Matching a set quasiparticle mass enhancement within crystals of space group P-31m

Target: a quasiparticle mass enhancement of 1.148, give or take 0.030. Candidates: 10 crystals of space group P-31m. Method: PBEsol+DMFT in w2dynamics, one crystal per run. Structure relaxation was done separately, with r2SCAN. DMFT describes the paramagnet at 600 K. For every candidate, the maximum lasting d-shell moment is available from earlier calculations. They are listed below.

```
candidate  max. lasting moment of a d shell (μB)
SrPd2O6                                     0.14
Ti6NO2                                      0.13
Mo2C                                        0.08
BaMo2O6                                     0.60
Co7Ni2                                      0.97
Nb2C                                        0.06
Mo2Si                                       0.07
Nb2N                                        0.02
Ni2Ir7                                      0.15
SrNi2O6                                     0.13
```

For crystals of space group P-31m, earlier results point one way: a larger maximum lasting d-shell moment mostly comes with a larger quasiparticle mass enhancement. The choice of candidate follows this.

Starting with BaMo2O6, we get a quasiparticle mass enhancement of 1.719. Above target. Next is Ni2Ir7, with a smaller maximum lasting d-shell moment of 0.15 μB. Result: 1.158. This is the crystal that was sought, with a value matching 1.148.